## The transverse speed of sound across crystals that contain molybdenum and the search for a desired value

There are 11 crystals that contain molybdenum to choose from, and the aim is a transverse speed of sound of 2.8 km/s, within 0.1 km/s. Each candidate's transverse speed of sound is computed separately at the PBEsol level in the unnamed plane-wave code. The table below gives the mean atomic mass of each candidate, which is known in advance.

```
candidate          mean atomic mass (u)
TaIrWMo (F-43m)                     163
Nb5Mo3 (P4/mmm)                      94
TiCo3Rh3Mo (P4mm)                    79
TaNbMoC2 (R3m)                       79
TiTaMo2 (Cmm2)                      105
AlRhRuMo (P4mm)                      82
Mo2Si3Ge (Amm2)                      58
TaNbMo (P3m1)                       123
W3Mo5N8 (C2/m)                       71
HfMoSi (Ima2)                       101
NiMo3 (Pm-3n)                        87
```

The choice is guided by earlier results for crystals that contain molybdenum, in which the transverse speed of sound is mostly lower where the mean atomic mass is higher.

For TaIrWMo, the first crystal calculated, the transverse speed of sound is 2.3 km/s. As the result falls short of the target, the next candidate should have a lower mean atomic mass. TaNbMo, with 123 u, yields 2.3 km/s. The next candidate, TiTaMo2, has a lower mean atomic mass, namely 105 u, since the last result was too low. Its value is 2.6 km/s. A linear estimate places the target at a mean atomic mass of about 93 u, and the remaining candidate nearest to it is Nb5Mo3, whose mean atomic mass is 94 u. Its result is 2.8 km/s. The target of 2.8 km/s is matched to within the tolerance, and the search among the crystals stops here.